**Which pressure gives CuAgCl2 (R3m) the band gap we want?**

The task is to find the pressure at which CuAgCl2 (R3m) has a band gap of 0.506 eV, within 0.010 eV. I use PBE in Quantum ESPRESSO for the calculations. Runs are available at 0, 1.5, 3 and 6 GPa and at no other setting.

The first calculation is at 1.5 GPa. It gives 0.341 eV. This is too low, and one run does not tell me which way to go. So I make a second run at 3 GPa, which gives 0.383 eV. Drawing a straight line through the last two results, I expect the target near 7.4 GPa. I run the closest available setting, 6 GPa, and get 0.513 eV. This is within the tolerance of the target, so I stop here after three runs.